Matching a wanted Debye temperature within crystals of space group Cm

We search 11 crystals of space group Cm for a Debye temperature of 197.6 K, within 20.0 K, calculating one candidate after another with PET-OMat-S in UPET. This table gives the known mean atomic mass for every candidate.

| candidate | mean atomic mass (u) |
|---|---|
| Al4In2As5P | 61.93 |
| CdCu3O4 | 45.88 |
| YAl2GaN4 | 33.58 |
| Ta3NbN4O4 | 62.98 |
| B5P4N | 19.20 |
| AlIn4AuAs5P | 90.73 |
| Al3GaIn2N6 | 38.70 |
| MgZnCd2Te4 | 103.11 |
| Al2Ga2SbAs3 | 67.49 |
| Al2InB3As6 | 54.23 |
| MgCd5Te5Se | 108.61 |

In earlier results for crystals of space group Cm, the Debye temperature was mostly lower where the mean atomic mass was higher. This tells us which candidate to try next.

1. Starting with MgCd5Te5Se, we get 163.6 K.
2. That is too low, so the next pick has a lower mean atomic mass: MgZnCd2Te4, at 103.11 u. It gives 173.2 K.
3. Fit a straight line to the last two results and the target falls at a mean atomic mass of roughly 89.13 u. We take AlIn4AuAs5P, with 90.73 u, and get 206.6 K.

So this crystal is the one we were looking for.